Among 9 crystals that contain lead, we seek a crystal whose minimum direct gap equals 1.780 eV to within 0.060 eV. Candidates are calculated one after the other with PBE+D3, using CP2K. Earlier calculations provide the formation energy for all candidates. These values are collected below.

| candidate | structure | formation energy (eV/atom) |
|---|---|---|
| Ag2PbAsI | P3m1 | -0.1587 |
| ZnPbTe2 | P3m1 | -0.3718 |
| Cs2BaPbI6 | P4/mmm | -1.6537 |
| Zn5PbS6 | P3m1 | -0.8009 |
| PbGeO3 | R32 | -1.1752 |
| BaSn2PbO6 | I-42m | -1.7237 |
| Cs2BaPbBr6 | P4/mmm | -1.9236 |
| Cs2BaPbCl6 | P4/mmm | -2.0817 |
| CsPbCl3 | cubic perovskite | -1.7239 |

For crystals that contain lead, previous calculations indicate that the minimum direct gap is mostly smaller where the formation energy is higher. The candidates are selected on this basis.

For Zn5PbS6, the first candidate, the calculation gives 1.169 eV.

This is too low, so a crystal with a lower formation energy is taken next: PbGeO3, with a formation energy of -1.1752 eV/atom. It gives 0.850 eV.

The rule of thumb fails for PbGeO3, whose result moved away from the target. Factors other than the formation energy evidently contribute, and further candidates are examined. Being below the target, the result points to a crystal with a lower formation energy. For Cs2BaPbBr6, with -1.9236 eV/atom, the calculation gives 2.257 eV.

Joining the two most recent results by a straight line indicates a formation energy of about -1.6699 eV/atom. Among those left, Cs2BaPbI6 (-1.6537 eV/atom) lies nearest and gives 1.760 eV.

The crystal sought has thereby been found, after four runs in total.